Matching a target cohesive energy within crystals that contain tantalum

One at a time, candidates from 8 crystals that contain tantalum are calculated with LDA in the unnamed plane-wave code, until one shows a cohesive energy of 8.1 eV/atom within 0.1 eV/atom. The table below gives the mean atomic mass of every candidate, which is known in advance.

| candidate | mean atomic mass (u) |
|---|---|
| TaSe2 (P-3m1) | 112.96 |
| Ta2O5 (C2/m) | 63.13 |
| TaP (I4_1md) | 105.96 |
| Ta2O5 (Pbam) | 63.13 |
| TaN (Fm-3m) | 97.48 |
| Ta2O5 (Cmmm) | 63.13 |
| Ta2H (C222) | 120.97 |
| BaTaO3 (Pm-3m) | 73.26 |

Earlier results for crystals that contain tantalum show that those with a higher mean atomic mass mostly have a lower cohesive energy. This guides the choice of the next candidate.

The calculation for TaN, the first candidate, gives 9.0 eV/atom. Too high, so Ta2H is tried next, with a higher mean atomic mass of 120.97 u. Its result is 7.4 eV/atom. Joining the last two results with a straight line points to a mean atomic mass of roughly 110.69 u. Of those left, TaSe2, at 112.96 u, is nearest. It gives 6.4 eV/atom. With TaSe2, the value moved the wrong way despite the rule of thumb, showing that the mean atomic mass alone does not decide the outcome. The search continues from here. To bring the value up, a crystal with a lower mean atomic mass is chosen: TaP, at 105.96 u. It gives 8.1 eV/atom. The search ends with TaP, whose value of 8.1 eV/atom is close enough to 8.1 eV/atom, after four runs.